# Finding the biaxial strain in its plane that gives WTeSe (single layer) a chosen band gap

Our goal: tune the biaxial strain in its plane until the band gap of WTeSe (single layer) comes to 1.79 eV, to within 0.03 eV. Each run is an HSE06 calculation done in VASP. These calculations use structures that were relaxed with a different method, PBE. Keep in mind that runs are possible only at 0, +1.5, +3 and +4.5 %, and at no other setting.

We begin at +3 %, which gives 1.38 eV. The value is below the target, and one point doesn't show us the direction. A second run at +1.5 % gives 1.59 eV.

Putting a straight line through the last two results puts the target at roughly +0.1 %. The closest setting is 0 %, and there we get 1.78 eV. That falls within the tolerance, so we are done.